Looking among crystals that contain selenium for one with a given formation energy

The question is which of 11 crystals that contain selenium has a formation energy of -0.294 eV/atom, within 0.030 eV/atom. The formation energy is calculated for one candidate at a time with PET-MAD-S 1.6+D3(BJ) in UPET. From earlier calculations, the volume per atom of each candidate is already known:

| candidate | structure | volume per atom (Å³) |
|---|---|---|
| TeSe | C2 | 30.6 |
| ZrSn3Se7S | Cm | 25.7 |
| Zn4Se3S | Pm | 21.6 |
| Bi3SbTe3Se2S | Cm | 30.9 |
| Sb2TeSeS | P2/m | 27.9 |
| Si2SeS3 | Cm | 25.5 |
| HfSe2 | CdI2 type | 25.1 |
| Sn2Se3S | Pc | 25.3 |
| Hg5PbSe3S3 | Cm | 28.4 |
| Zn4Te2SeS | Amm2 | 24.3 |
| Zn4TeSeS2 | Cm | 22.0 |

For crystals that contain selenium, earlier results show that the formation energy is mostly higher where the volume per atom is larger, so the search follows that trend.

Starting with Si2SeS3, the calculation gives -0.744 eV/atom. That is too low, so the next candidate should have a volume per atom that is larger: Hg5PbSe3S3, with 28.4 Å³. It gives -0.285 eV/atom. This is the one we were after, which ends the search after two runs.